# Finding the right share of Mo replaced by Re for the density of states near the Fermi level of Mo (bcc)

In this part we want to find the share of Mo replaced by Re at which the density of states near the Fermi level of Mo (bcc) reaches 0.695 states/eV per atom, within 0.003 states/eV per atom. To answer this we ran calculations with PBE in VASP. The calculations could be done at 0, 3.12, 6.25 and 12.5 % only.

At 12.5 %, the result is 0.745 states/eV per atom. The value from the first run, at the extreme setting, was too high. With only one direction left to go, we moved on to 6.25 %. This run gave 0.700 states/eV per atom. The direction was right but the step too short. At 3.12 %, further along, the result is 0.686 states/eV per atom. In the end no setting worked. The settings 3.12 % and 6.25 % are neighbours, and 0.695 states/eV per atom falls between their results, yet both miss the tolerance. The nearest is 6.25 %, giving 0.700 states/eV per atom, and a linear interpolation puts the target at roughly 5.1 %.